We want the strain along [110] under uniaxial stress that brings the minimum direct gap of BP (zinc blende) to 3.362 eV, allowing 0.010 eV either way. Calculations with PBEsol in GPAW 26.7.0 with local orbitals settle this. The workflow supports runs at -1.5, -1, -0.5 and 0 % and at no other settings.

The first run, at 0 %, gives 3.438 eV. A first run at the outermost setting gave a value that was too high. The only way to go from there is toward the other end, so we tried -1 % next and got 3.276 eV. The linear estimate from the last two runs is about -0.47 %. The nearest setting we can use is -0.5 %, and it gives 3.358 eV. This is close enough to the target of 3.362 eV, and the search ends after three runs.